Which of 9 crystals of space group R-3 has a band gap of 4.170 eV, within 0.200 eV? We calculated the band gap for one candidate at a time with r2SCAN+rVV10 in the unnamed code. The table gives the formation energy of each candidate, taken from earlier calculations.

\begin{tabular}{lr}
\hline
candidate & formation energy (eV/atom) \\
\hline
CaTiO3 & -3.457 \\
Sc2O3 & -3.828 \\
La2MnZnO6 & -2.978 \\
Cd4SiGeSn2O12 & -1.803 \\
La2TiPbO6 & -3.093 \\
Cu2ReCl6 & -0.795 \\
ZnSiO3 & -2.440 \\
Li2TaNbO6 & -2.886 \\
CdPbO3 & -1.181 \\
\hline
\end{tabular}

Among earlier results for crystals of space group R-3, those with a higher formation energy mostly have a smaller band gap, which guides the choice here.

First up is La2TiPbO6: its band gap comes out at 2.270 eV. Below the target, hence a lower formation energy: Sc2O3, with -3.828 eV/atom, gives 4.679 eV. A linear estimate from the last two points suggests a formation energy near -3.673 eV/atom. The closest remaining candidate is CaTiO3, at -3.457 eV/atom, giving 4.154 eV. This meets the target of 4.170 eV, so it is the crystal in question.